At which strain along [110] under uniaxial stress does the band gap of ZnCd3Te4 (P-43m) reach 1.33 eV, within 0.01 eV? Calculations with r2SCAN+D3(BJ) in GPAW are used to find out. The geometries come from an earlier relaxation with LDA. Runs can be performed at -3.6, -2.4, -1.2 and 0 % and at no other settings.

At -1.2 %, the starting point, the result is 1.44 eV. This is too high, and one run does not show which direction to take. A second run at 0 % gives 1.48 eV.

By a linear estimate from the two most recent runs, the target lies at about -4.5 %. At -3.6 %, the nearest available setting, the result is 1.33 eV. This is within the tolerance, and the search ends.

For reference, the runs are tabulated below in the sequence in which they were carried out.

| strain (%) | band gap (eV) |
|---|---|
| -1.2 | 1.44 |
| 0 | 1.48 |
| -3.6 | 1.33 |